### Which of the crystals of space group Cmmm has the wanted band gap

Among 14 crystals of space group Cmmm, we look for one with a band gap within 0.10 eV of 2.17 eV. Calculations with PBE+D3(BJ) in CP2K are run for one candidate at a time. All crystal structures had first been relaxed with PBEsol, and the calculations start from these.

The mean atomic mass of every candidate is already known and is listed below.

```
candidate	mean atomic mass (u)
La4MgZnO8	55
GeSnO4	43
Al3Ga	38
Mg3CdF8	28
SnSiO4	35
MgCd3S4	61
CaZn4Cu	61
Al3In	49
Mg5ZnO6	24
SiSn3O8	43
MgCd3Se4	85
MgCd3Te4	109
Mg3CdH8	16
GeSn3O8	46
```

Among crystals of space group Cmmm, a higher mean atomic mass mostly goes with a smaller band gap, according to earlier results. We use this to choose the next candidate. The first candidate is MgCd3Te4, with a band gap of 0.00 eV. The result is below the target. We therefore turn to a crystal with a lower mean atomic mass, namely MgCd3S4 (61 u), and obtain 0.23 eV. The value falls short of the target, which points to a crystal with a lower mean atomic mass. Mg3CdF8 has 28 u, and its calculation gives 4.94 eV. The linear estimate from the last two results is a mean atomic mass of about 47 u. Of the crystals left, GeSn3O8, at 46 u, is nearest, and it gives 0.74 eV. A linear estimate based on the last two results points to a mean atomic mass of about 40 u. We take Al3Ga, whose mean atomic mass of 38 u is closest among those left, and get 0.00 eV. With Al3Ga, the value moved away from the target instead of towards it. This shows that the mean atomic mass does not settle the matter alone, and the search continues. To bring the value up, we pick a crystal whose mean atomic mass is lower: SnSiO4, at 35 u. The result is 2.11 eV. Its value matches the target of 2.17 eV within the tolerance, and the search stops after six runs.